**On the biaxial strain in the (001) plane needed for a given volume per atom in HfNbCN (P4/mmm)**

Calculations with PBEsol in GPAW are used to find at which biaxial strain in the (001) plane the volume per atom of HfNbCN (P4/mmm) comes to 11.42 Å³, within 0.01 Å³. Runs could be performed at 0, +0.5, +1 and +1.5 % and at no other settings.

A first calculation at 0 % gives 11.25 Å³. Here the value was too low, and stretching a crystal usually gives it more volume. The next setting chosen on that basis was +1 %, giving 11.42 Å³. That result is within the tolerance, and no further runs were needed.